I searched for the pressure at which the calculated band gap of GaCuCl4 (Cmmm) equals 0.390 eV within 0.010 eV. All runs used PBEsol+D3 in GPAW 26.7.0. The crystal structures were relaxed beforehand with a different method, PBEsol. I could run the calculations only at the following settings: 0, 2, 4, 6 and 8 GPa.

A first run at 0 GPa resulted in 0.152 eV. At the extreme setting used first, the result came out too low. This left settings on one side only, and the following run, at 4 GPa, gave 0.316 eV. A linear estimate from the last two results puts the target near 5.8 GPa. I used the closest available setting, 6 GPa, which gave 0.388 eV. The result meets the target of 0.390 eV within the tolerance, which ended the search after three runs.